We look among 12 crystals that contain tungsten for one with a transverse speed of sound of 3.71 km/s, within 0.07 km/s. The transverse speed of sound is calculated for one candidate at a time, with PET-OMat-S in UPET. Known values of mean nearest-neighbour distance from earlier calculations:

| candidate | structure | mean nearest-neighbour distance (Å) |
|---|---|---|
| Nb3WO8 | Cmmm | 2.0499 |
| ReW3 | P4/mmm | 2.7438 |
| Ni3PtW | Cm | 2.5578 |
| FeWB8 | C2/m | 1.8198 |
| NbW2Mo3 | Cmm2 | 2.7364 |
| Ta5Nb2WC6 | Pm | 2.1897 |
| TiW3Si8 | Immm | 2.6221 |
| TiRuWC | P6_3mc | 2.2662 |
| Zr3WO8 | P1 | 2.1063 |
| TiWSnTe6 | Cm | 2.7779 |
| VW2N3 | P-6m2 | 2.1485 |
| TiCo4W | F-43m | 2.4695 |

This trend holds for crystals that contain tungsten in earlier results: a larger mean nearest-neighbour distance mostly means a lower transverse speed of sound. It guides the next choice.

First, ReW3: the transverse speed of sound is 2.66 km/s. Below the target, the search moves to a smaller mean nearest-neighbour distance and takes TiCo4W (2.4695 Å). This gives 3.35 km/s. Linear estimate: a mean nearest-neighbour distance of about 2.3264 Å. Nearest remaining candidate: TiRuWC, at 2.2662 Å. Result: 3.07 km/s. The value for TiRuWC moved away from the target. Thus mean nearest-neighbour distance is not the only factor. We go on. Since the value is too low, we try Zr3WO8. Its mean nearest-neighbour distance of 2.1063 Å is smaller. The result is 3.62 km/s. By a straight line through the last two points, the target lies near a mean nearest-neighbour distance of 2.0801 Å. We take Nb3WO8, with 2.0499 Å, and obtain 3.72 km/s. This crystal matches the target of 3.71 km/s. No further candidates are needed.